# Biaxial strain in the (0001) plane as a control parameter for the mean nearest-neighbour distance of Hf4WC5 (R-3m)

The biaxial strain in the (0001) plane at which the mean nearest-neighbour distance of Hf4WC5 (R-3m) equals 2.263 Å within 0.001 Å is sought. Calculations are carried out with MACE-MPA-0 in MACE. Runs are restricted to the settings -1, -0.5, 0, +0.5 and +1 %.

At 0 %, a value of 2.274 Å is obtained in the first run. The value obtained so far is too high. Since stretching a crystal usually moves its atoms apart, the next run is made with −0.5 %, which gives 2.268 Å. A straight line through the last two runs reaches the target at about −0.92 %. The nearest available setting, −1 %, is used next and gives 2.263 Å. This result is accepted as within the tolerance, and the search is concluded.